**Finding the biaxial strain in its plane that gives Bi5SbTe9 (single layer) its wanted band gap**

We ask at which biaxial strain in its plane the band gap of Bi5SbTe9 (single layer) reaches 1.03 eV, within 0.01 eV, and answer this with calculations using r2SCAN+rVV10 in VASP 6.6.1. All calculations start from structures that PBEsol had already relaxed. Runs are available at -1, -0.5, 0, +0.5 and +1 % and at no other settings.

A first run at +0.5 % returns 1.08 eV. We need a second point to find the direction, as the result is too high. At +1 %, the calculation yields 1.03 eV. This meets the target of 1.03 eV within the tolerance, so no further runs are needed.